To find the thickness of a film with (001) faces at which PtRu2 (Immm) attains a density of states near the Fermi level of 1.46 states/eV per atom, within 0.02 states/eV per atom, we performed a series of LDA calculations with SIESTA 5.4.2. Structural relaxation had been carried out separately with PBE before the properties were computed. Since runs are possible only at 4.1, 8.3, 12.4 and 16.5 Å, the answer is restricted to these values.

An initial calculation at 8.3 Å yields 1.73 states/eV per atom. This value is too high, and since a single run does not show in which direction to proceed, a second calculation was performed at 4.1 Å, giving 1.80 states/eV per atom. The value moved away from the target with the last step, so a run on the opposite side, at 12.4 Å, was carried out and gives 1.47 states/eV per atom. This value lies within the tolerance, so the search was complete after three runs.